Using PySCF and PBE, the minimum direct gap is calculated for candidates from a set of 9 crystals that contain germanium, one at a time, until a value within 0.10 eV of 0.67 eV is found. Atomic positions and cell parameters were taken from a preceding PBEsol relaxation. Each candidate is listed with its mean atomic mass, which does not need to be calculated.

```
candidate,structure,mean atomic mass (u)
Ru2SiGe,P2_1,75.71
SiGe,R-3m,50.36
GeSnSeS3,P1,61.08
SiGe,R3,50.36
Si4GeSnN8,Pm,29.70
Si3GeC4,P3m1,25.62
Si6GeSn,P-42m,44.98
HfTiGe2O6,P4/mmm,46.76
Ge2SnTe3,Cm,107.80
```

Earlier results for crystals that contain germanium show that those with a higher mean atomic mass mostly have a smaller minimum direct gap. This guides the choice of candidates.

The search begins with Si4GeSnN8, which gives 3.16 eV.

To lower the result, Ru2SiGe is chosen, whose mean atomic mass is higher (75.71 u). Its value is 0.29 eV.

A straight line through the last two results puts the target at a mean atomic mass of about 69.62 u. Of the remaining candidates, GeSnSeS3 (61.08 u) comes nearest. It gives 1.84 eV.

The search ends here without a candidate. According to the rule that guided it and the values computed so far, the wanted crystal would have a mean atomic mass from 61.08 u to 75.71 u, and none of the candidates not yet computed lies in that interval. Of the crystals computed, Ru2SiGe came closest, at 0.29 eV.